### The Poisson's ratio of AlAs (zinc blende) as a function of pressure

At which pressure does the Poisson's ratio of AlAs (zinc blende) come to 0.3216, within 0.0030? I answered this with PBEsol calculations in Quantum ESPRESSO 7.5. The settings are limited to 0, 2, 4 and 6 GPa, so any run has to use one of them.

The search began at 2 GPa, with a result of 0.2886. The value is too low, and one run alone does not show the direction. A second run at 0 GPa gave 0.2685. Following a straight line through the last two runs leads to about 5.3 GPa. The nearest available setting, 6 GPa, gave 0.3210. Since this lies within the tolerance, no further runs were needed. The search took three runs in total.